Among 11 crystals that contain cobalt, we seek a longitudinal speed of sound of 5.70 km/s, allowing a deviation of 0.06 km/s. Calculations with EAM in LAMMPS proceed one candidate at a time.

For each candidate, the mean nearest-neighbour distance is already known from previous calculations. The table collects these values.

| candidate | structure | mean nearest-neighbour distance (Å) |
|---|---|---|
| CoNi2 | P-3m1 | 2.492 |
| Co5NiPt2 | Immm | 2.552 |
| CoW7 | C2/m | 2.685 |
| FeCo6Pt | P4/mmm | 2.507 |
| AlCoNi | P3m1 | 2.480 |
| Fe3CoNi4Pd4 | Pmm2 | 2.583 |
| Co6NiAg | P-6m2 | 2.525 |
| Co3Pt2 | P-3m1 | 2.533 |
| Co2Cu2Pt | R3m | 2.537 |
| Fe2CoPt | Cmmm | 2.558 |
| Fe6CoNi | Amm2 | 2.461 |

The choice of the next candidate follows a trend seen in earlier results for crystals that contain cobalt: a larger mean nearest-neighbour distance mostly comes with a lower longitudinal speed of sound.

The first candidate is FeCo6Pt, and its longitudinal speed of sound comes out as 4.71 km/s. The value lies below the target. We therefore choose Fe6CoNi, with a smaller mean nearest-neighbour distance of 2.461 Å, and obtain 5.67 km/s. The result meets the target of 5.70 km/s, so this crystal is the one sought.